Goal: a density of 12.94 g/cm³ for Ni (fcc), within 0.60 g/cm³, by adjusting the share of Ni replaced by Pt. Calculations: PBEsol, VASP. Runs are possible at 0, 25, 50, 75 and 100 % and at no other settings.

At 0 % the result is 9.39 g/cm³. The next run uses 25 % and gives 13.22 g/cm³. I chose it because the first run, made at the extreme setting, gave a result that was too low, so only settings on one side were left. This lies within the tolerance, which ends the search after two runs.